Among 14 crystals of space group Pmma that contain nitrogen, I searched for the one whose lattice parameter a is 5.25 Å, with a tolerance of 0.03 Å. I calculated the lattice parameter a for each candidate in turn using MACE-MPA-0 in MACE.

Before calculating anything, I listed the known mean atomic mass of every candidate.

\begin{tabular}{lr}
\hline
candidate & mean atomic mass (u) \\
\hline
LaGeNO2 & 51.51 \\
AlMoN2 & 37.74 \\
NbMoN2 & 54.22 \\
LaHfNO2 & 72.68 \\
NbVN2 & 42.97 \\
LuHfNO2 & 79.89 \\
AlHgNO & 64.39 \\
YHfNO2 & 62.68 \\
Mn2Fe2N & 47.11 \\
YZrNO2 & 45.23 \\
VMoN2 & 43.73 \\
LaTiNO2 & 46.56 \\
LaZrNO2 & 55.23 \\
LuZrNO2 & 62.44 \\
\hline
\end{tabular}

Earlier results for crystals of space group Pmma that contain nitrogen show that those with a higher mean atomic mass mostly have a larger lattice parameter a. I used this to guide my choice. For LuZrNO2, the first candidate, I got a lattice parameter a of 6.05 Å. This was too high, so I chose a crystal with a lower mean atomic mass next: AlMoN2, whose mean atomic mass is 37.74 u. It gave 5.07 Å. I drew a straight line through my last two results, which reaches the target at a mean atomic mass of roughly 42.28 u. I therefore chose NbVN2, whose mean atomic mass is 42.97 u, and got 5.23 Å. This crystal is the one I was looking for, so the search ended there.